# Strain along [001] under uniaxial stress as a control on the volume per atom of RhIrO4 (Cmmm)

We ask at which strain along [001] under uniaxial stress the volume per atom of RhIrO4 (Cmmm) reaches 11.010 Å³, within 0.004 Å³, and answer this with MACE-MPA-0 calculations in MACE. It should be kept in mind that the calculations were restricted to -0.8, 0, +0.8 and +1.6 %.

The search opens with a run at 0 %, which gives 11.036 Å³.

The current value is too high, and the physics offers a clear guide here: stretching a crystal usually gives it more volume. Following this, the search turns to -0.8 %, where the value is 11.011 Å³.

The value falls within the tolerance, and the search stops here, having used two runs.